Among 8 crystals that contain bromine, one with a minimum direct gap of 0.971 eV, within 0.080 eV, was searched for by calculating candidates one by one with r2SCAN+rVV10 in the unnamed plane-wave code.

Values of the formation energy from earlier calculations are available for all candidates and are collected in the table below.

\begin{tabular}{lrr}
\hline
candidate & structure & formation energy (eV/atom) \\
\hline
ScPbAsBr2 & P-6m2 & -0.821 \\
LiBiBr2Cl2 & Cmmm & -1.396 \\
Ga2BrN & P-6m2 & -0.275 \\
SnPBr & P3m1 & -0.300 \\
Pb3I5Br & P3m1 & -1.044 \\
Ca5Br8Cl2 & P4/n & -2.549 \\
SnPbBr4 & P4/nmm & -0.997 \\
Ge3I5Br & P3m1 & -0.606 \\
\hline
\end{tabular}

Earlier results for crystals that contain bromine show that those with a higher formation energy mostly have a smaller minimum direct gap, and this trend guided the choice of candidates. We began with Ca5Br8Cl2, whose minimum direct gap comes out as 4.918 eV. Being too high, the value calls for a higher formation energy. For SnPBr, with -0.300 eV/atom, the result is 1.358 eV. Next, Ga2BrN was chosen for its higher formation energy of -0.275 eV/atom, since the previous value was too high. It yields 0.938 eV. Since its value matches the target of 0.971 eV within the tolerance, this crystal is the one that was looked for.